Among 13 crystals of space group I4/mmm, the search looks for a density of 12.5 g/cm³, allowing 0.3 g/cm³. Each candidate is calculated separately with PBEsol in VASP 6.6.1. Candidates, with their mean atomic mass as already known:

```
candidate   mean atomic mass (u)
Al2Ni2Cu                   46.98
GaIn2                      99.79
Li2NiH4                    10.94
Ba3In2O5F2                 63.30
Na2PbO2                    57.04
Ru2Ge3                     84.01
Sc3AlN4                    27.23
C                          12.01
SrN2                       38.54
BaBe2Sb2                   79.77
Mn3N2                      38.57
LuPt2Si2                  124.26
CaCd2                      88.30
```

Previous results on crystals of space group I4/mmm indicate that the density is mostly higher when the mean atomic mass is higher. This trend directs the search.

First, BaBe2Sb2 is calculated. Result: 5.6 g/cm³. The result falls short of the target. Next comes LuPt2Si2, whose mean atomic mass is higher at 124.26 u. Result: 12.5 g/cm³. This crystal is the one sought, and the search stops after two runs.